# Tuning the band gap of CO2 (P3_221) by pressure

For CO2 (P3_221), the aim is a band gap of 10.118 eV within 0.009 eV, reached by varying the pressure. The runs use GLLB-SC in GPAW. A relaxation with PBEsol preceded these calculations and supplied the crystal structures. Calculations are available only at the settings 0, 2.5, 5, 7.5 and 10 GPa.

The opening run is made at 5 GPa and gives 10.158 eV. The result lies above the target. Since one run alone does not indicate the direction, a second run follows at 10 GPa, giving 10.243 eV. By a linear estimate through the last two points, the target lies at about 2.6 GPa. The next run therefore uses 2.5 GPa and gives 10.112 eV. The target of 10.118 eV is thereby met within the tolerance, and the search ends after three runs.